### Screening crystals of four elements by Debye temperature

Question: which of 10 crystals of four elements has a Debye temperature of 183.04 K, within 10.00 K? The Debye temperature is calculated one candidate at a time with PBE in the unnamed plane-wave code.

From earlier calculations, the volume per atom of each candidate is known:

| candidate | structure | volume per atom (Å³) |
|---|---|---|
| CsTlSnF6 | P3m1 | 21.64 |
| Sr2ScVO6 | I4/m | 12.46 |
| KBa4Sb3O | I4/mcm | 37.10 |
| Al6As3P2N | P31m | 19.85 |
| In6Sb2AsP3 | P31m | 30.12 |
| Mg2HfSnO6 | R3 | 11.62 |
| RbKNiO2 | Cmcm | 22.27 |
| ScAl3Ga2N6 | P3m1 | 11.65 |
| Mg2Zn3Te3Se2 | R3m | 28.64 |
| NaLaHf2O6 | Cmmm | 13.68 |

Earlier results for crystals of four elements show that those with a larger volume per atom mostly have a lower Debye temperature. This guides the choice of the next candidate. The search starts at Al6As3P2N, which gives a Debye temperature of 463.67 K. The result is too high. Moving to a larger volume per atom, In6Sb2AsP3 at 30.12 Å³ gives 231.58 K. Too high. KBa4Sb3O, whose volume per atom is 37.10 Å³, is larger in volume per atom and gives 182.80 K. The result is close enough to 183.04 K, and the search ends with this crystal.